We run GPAW with PBE on HfTiS6 (single layer) and change the biaxial strain in its plane until the band gap lands on 0.30 eV, within 0.02 eV. We take the crystal structures as relaxed beforehand with PBEsol, and compute everything here on top of them. The settings we can actually compute are -2, -1, 0, +1 and +2 %, and that is the full list.

We begin with +2 %, which gives 0.65 eV. Starting at an end of the range, we get a value that is too high. That leaves one direction to search in. 0 % comes next and gives 0.56 eV.

Good direction, too short a step. We go further, to −1 %, and get 0.43 eV. A straight line through our last two results says about −2.0 %. We pick −2 %, the setting nearest to it, and get 0.29 eV. We are within the tolerance now, so we can stop. In total it takes four runs.